Among 11 crystals of four elements, which one has an effective hole mass of 0.464 mₑ? The tolerance is 0.050 mₑ. Candidates are calculated one after another with rSCAN in VASP.

For each candidate, the minimum direct gap is already available from earlier calculations. These values are collected in the following table.

| candidate | structure | minimum direct gap (eV) |
|---|---|---|
| BaSc2ZrO6 | P4/mmm | 1.659 |
| AlGaIn2N4 | Pm | 1.068 |
| HgSiPN | P3m1 | 0.341 |
| Al4Bi2SbAs | P-42m | 0.663 |
| TaMnAlCo | F-43m | 0.505 |
| Hf2GeSnO8 | Cmm2 | 3.219 |
| Al2GaInSb4 | R3m | 0.357 |
| Ba2ZrSnO6 | P4/mmm | 3.280 |
| ZrHfPb2Se6 | Cm | 1.612 |
| Ag6AsPS6 | R3 | 1.889 |
| CsSr2AsI2 | P-6m2 | 0.830 |

The choice of candidates follows a trend seen in earlier results for crystals of four elements. In these, a larger minimum direct gap usually comes with a larger effective hole mass. Candidate one is Al4Bi2SbAs. Its calculated effective hole mass is 0.113 mₑ. This is too low. A crystal with a larger minimum direct gap is next: ZrHfPb2Se6, with 1.612 eV. It gives 0.466 mₑ. This matches the target of 0.464 mₑ within the tolerance. It is the crystal that was sought.